**Setting the density of GaAs (zinc blende) by means of the strain along [110] under uniaxial stress**

This section determines the strain along [110] under uniaxial stress at which GaAs (zinc blende) has a density of 5.52 g/cm³, to within 0.01 g/cm³, using LDA calculations in VASP. Only a fixed set of settings could be run, namely -2.4, -1.2, 0, +1.2 and +2.4 %.

The starting point was +1.2 %, where the value came out as 5.40 g/cm³. It is known that stretching a crystal usually lowers its density. Because the current value was too low, this pointed to 0 % as the next setting, and the run there gave 5.44 g/cm³. A linear estimate from the last two results puts the target near -2.4 %. I used the closest available setting, -2.4 %, which gave 5.51 g/cm³. Since this value lies within the tolerance, no further runs were needed, and the search took three runs in total.

The table below collects each of these runs in chronological order.

```
strain (%)  density (g/cm³)
1.2                    5.40
0                      5.44
-2.4                   5.51
```